PBE calculations with VASP locate the biaxial strain in the (001) plane giving LiZnP (half-Heusler) a static permittivity of 15.4 (tolerance 0.1). Calculations are available only at -2, -1, 0 and +1 %.

The run at 0 % returns 16.2. Since the result is too high and a single run fixes no direction, -2 % is tried next and gives 15.3. This meets the target of 15.4 within tolerance, ending the search after two runs.